Among 11 crystals that contain vanadium, we look for one whose bulk modulus is 133.74 GPa, give or take 8.00 GPa, using PET-OMat-S in UPET to calculate one candidate after another. From earlier calculations, the formation energy of each candidate is already known:

```
candidate      structure  formation energy (eV/atom)
NbVCrN3            P-62c                     -0.8422
HfVSi       half-Heusler                      0.3831
VCrBi2             P-3m1                      0.3903
VW3Si7Ge              Cm                     -0.3083
TaVTe5Se3             P1                     -0.3183
V3Fe3Co2           P-4m2                     -0.0776
Ti2Ta2VN5           I4mm                     -1.3185
VAu7               Fm-3m                      0.0559
V3Mn3SnPb           P3m1                      0.1302
ZrHf2TiVN5          Imm2                     -1.6175
ZrVNi4              C2/m                     -0.2840
```

Among crystals that contain vanadium, a higher formation energy has mostly gone with a lower bulk modulus in earlier results, and the search uses this to pick candidates. First up is V3Fe3Co2, which gives 193.02 GPa. The result lies above the target. We move to a crystal with a higher formation energy, HfVSi (0.3831 eV/atom), and get 79.74 GPa. A straight-line estimate from the last two runs calls for a formation energy of around 0.1635 eV/atom. Next comes V3Mn3SnPb, the nearest remaining candidate at 0.1302 eV/atom, which gives 98.58 GPa. That is too low, so the next candidate should have a lower formation energy: VAu7, at 0.0559 eV/atom. It gives 131.47 GPa. This crystal meets the target, and the search stops here.